At which pressure does the lattice parameter a of Sn2TeSe (R-3m) reach 4.2940 Å, within 0.0060 Å? Calculations with PBEsol in VASP answer this. Runs can be made at 0, 1.5, 3 and 6 GPa only.

The first run, at 0 GPa, gives 4.3317 Å. The last result was too high. In general, pressure usually shortens the lattice parameters. This led to 1.5 GPa as the next setting, with a result of 4.2938 Å. The value is within the tolerance of the target, so the search stopped. Between the runs, an interpolation puts exactly 4.2940 Å at about 1.49 GPa.